Among 13 crystals that contain calcium, we look for one with a formation energy of -2.982 eV/atom, to within 0.100 eV/atom. Candidates are calculated one after another with PBEsol in VASP. Before the search, the mean nearest-neighbour distance of each candidate is known from previous calculations, as listed below.

| candidate | structure | mean nearest-neighbour distance (Å) |
|---|---|---|
| CaAl2 | I4/mmm | 2.91 |
| Ca2MgWO6 | P2_1/c | 2.02 |
| Ca2BrCl3 | P-6m2 | 2.66 |
| SrCa2Zr2Nb2O12 | R-3m | 2.11 |
| CaZn5Te6 | P-31m | 2.85 |
| Ca4Se3O | Pm-3m | 2.84 |
| Ca4H3F5 | P-43m | 2.34 |
| CaAgPt4 | Cmmm | 2.68 |
| CaHfAu10 | P6/mmm | 2.79 |
| Ca2SiO4 | P6_3mc | 1.77 |
| Ca4SbBr2N | I-4m2 | 2.69 |
| CaZrIr4 | F-43m | 2.77 |
| CaAs2C | R-3m | 2.08 |

Guide for the search: in earlier results for crystals that contain calcium, a larger mean nearest-neighbour distance mostly came with a higher formation energy.

The first candidate is CaAs2C, with a formation energy of 0.313 eV/atom. The result is too high. With a smaller mean nearest-neighbour distance of 1.77 Å, Ca2SiO4 is next and gives -2.938 eV/atom. Its value matches the target of -2.982 eV/atom within the tolerance, so this is the crystal we were looking for.